We run SIESTA 5.4.2 with PBE on Ni2Cu3 (C2/m) and change the biaxial strain in the (001) plane until the volume per atom lands on 11.391 Å³, within 0.020 Å³. We can only run calculations at -2, -1, 0, +1 and +2 %, so those are the settings we have to work with.

Running first at −2 %, we get 11.200 Å³. Right now we are too low. Here the physics helps: stretching a crystal usually gives it more volume. That points us to 0 %, which gives 11.403 Å³. Close enough: the result sits within the tolerance, so the search ends here.